# A wanted minimum direct gap for Zn4TeSe2S (Cm) by adjusting the strain along [010] under uniaxial stress

Sought: the strain along [010] under uniaxial stress that brings the minimum direct gap of Zn4TeSe2S (Cm) to 0.898 eV, within 0.009 eV. Each run uses PBEsol in Quantum ESPRESSO. Runs are restricted to -2.4, -1.2, 0, +1.2 and +2.4 %, and the search is confined to these settings.

At 0 %, the first calculation gives 0.825 eV. That lies below the target. To find the direction, a second run is made at -2.4 %, and it gives 0.683 eV. The last two runs, joined by a straight line, point to about +1.2 %. At +1.2 %, the nearest available setting, the result is 0.879 eV. Still short of the target in the right direction, the search continues at +2.4 %. It gives 0.923 eV. Between the adjacent settings +1.2 % and +2.4 % the result crosses 0.898 eV, but neither lands within the tolerance, so no available setting fits. The nearest result is 0.879 eV, from +1.2 %. A straight line through both results meets the target at roughly +1.7 %.